Among 10 films that contain gallium, one with an ionisation energy within 0.1 eV of 4.9 eV is sought. Calculations with PBE+D3 in CP2K 2026.2 are run for one candidate at a time. For the crystal structures, a prior relaxation with PBEsol was used.

Earlier calculations give the band gap for every candidate, as listed here.

| candidate | crystal structure | film | band gap (eV) |
|---|---|---|---|
| Ga3Sb2As(11-20) | P3m1 | 4.2 Å | 1.1 |
| Al2Ga3P5(11-20) | R3m | 3.9 Å | 2.0 |
| GaIn2As3(100) | Imm2 | 4.2 Å | 1.5 |
| GaIn4As2P3(11-20) | R3m | 8.3 Å | 1.2 |
| GaInSb2(11-20) | P3m1 | 8.9 Å | 0.9 |
| Al5GaN6(10-10) | P31m | 4.7 Å | 1.9 |
| GaAlN2(010) | Cm | 4.7 Å | 1.7 |
| Al2GaIn3N6(010) | Cm | 14.9 Å | 0.8 |
| AlGa2As3(11-20) | P3m1 | 8.0 Å | 1.0 |
| AlGaBi2(11-20) | P3m1 | 8.9 Å | 0.6 |

Earlier results for films that contain gallium show that those with a larger band gap mostly have a higher ionisation energy. This guides the choice of candidates.

Starting with GaIn4As2P3(11-20), the calculation gives 5.1 eV. The result exceeds the target. Moving to a smaller band gap, the next candidate is GaInSb2(11-20) (0.9 eV), which gives 4.7 eV. The last two results, joined by a straight line, point to a band gap near 1.1 eV. Next is Ga3Sb2As(11-20), whose band gap of 1.1 eV is the closest remaining. The result is 4.9 eV. The search ends here, since this crystal meets the target of 4.9 eV.